## Si3Ge3SnC (Amm2): finding the strain along [010] under uniaxial stress that gives the wanted volume per atom

This entry records a search over strain along [010] under uniaxial stress for Si3Ge3SnC (Amm2). The target is a volume per atom of 19.272 Å³, within 0.006 Å³, and each run is a PBE calculation in CP2K. The available runs cover -2, -1, 0, +1 and +2 % and nothing in between.

At −1 % the result is 19.175 Å³.

With the value too low, I used what is known from physics: stretching a crystal usually gives it more volume. That pointed me to 0 %, and the run gave 19.219 Å³.

By a linear estimate from the last two runs, the target lies near +1.2 %. I run the closest available setting, +1 %, and get 19.259 Å³.

Right direction, but not far enough. At +2 % the result is 19.290 Å³.

No available setting hits the target of 19.272 Å³ within the tolerance. It lies between the results of +1 % and +2 %, which are next to each other. Of these two, +1 % comes closest, giving 19.259 Å³. By a straight line between them, the target would be reached at about +1.4 %.